Finding a crystal with a chosen mean nearest-neighbour distance among crystals of four elements

We search 13 crystals of four elements for one with a mean nearest-neighbour distance of 2.39 Å, allowing 0.03 Å either way. Each candidate is calculated on its own, with PBEsol in the unnamed code. The mean atomic mass is already known for every candidate. Here it is:

```
candidate           mean atomic mass (u)
VMo2SiC4 (P3m1)                     39.9
GaInAsP (Pmm2)                      72.6
ZnCu2SiS4 (Pmn2_1)                  43.6
Sc2InCu3O6 (C2/m)                   40.9
Co3Ni3As4P2 (Cm)                    59.5
Si2Ge2SnC (I-4m2)                   55.4
Mg6TeSeO12 (R-3)                    27.2
Hf2TaC2N (P3m1)                     96.0
Hf2NiPtGe2 (P-4m2)                 126.0
LaSc2BiO6 (R32)                     53.4
AlGaIn2As4 (R3m)                    78.3
AlGa3In2As6 (C2)                    76.3
ZrHfSiGe (Pm)                       92.6
```

Earlier results for crystals of four elements show that those with a higher mean atomic mass mostly have a larger mean nearest-neighbour distance. We use this to guide our choice. For Mg6TeSeO12, the first one we try, the mean nearest-neighbour distance is 1.91 Å. We are below the target, which points to a higher mean atomic mass. The next candidate is AlGaIn2As4, with a mean atomic mass of 78.3 u, and it gives 2.50 Å. A linear estimate based on the last two results points to a mean atomic mass of about 68.8 u. We pick GaInAsP, whose mean atomic mass of 72.6 u is nearest among the remaining crystals, and get 2.47 Å. To bring the value down, we go to a crystal with a lower mean atomic mass: Co3Ni3As4P2, at 59.5 u. This gives 2.24 Å. Here the search comes to an end without a hit. To see why, look at the range: based on what we have computed and the rule behind the search, the mean atomic mass should sit between 59.5 u and 72.6 u. Every candidate still left lies outside it. Of the crystals we did compute, GaInAsP came closest, with 2.47 Å.